The aim was to find the number of layers at which the electron affinity of HfS2 (CdI2 type) reached 5.400 eV, within 0.005 eV. This was determined by calculations with rev-vdW-DF2 in CP2K 2026.2. The atomic positions and cell shapes were taken from an earlier relaxation with PBE+D3(BJ). No settings other than 1, 2, 3 and 5 layers could be used for the runs.

The first run, at 2 layers, gave 5.345 eV.

This was lower than the target. A single result did not show in which direction to move, so the calculation was repeated at 3 layers, which gave 5.376 eV.

Continuing in the same direction, the next calculation was carried out at 5 layers and gave 5.400 eV.

As this was within the tolerance, the search stopped at that point.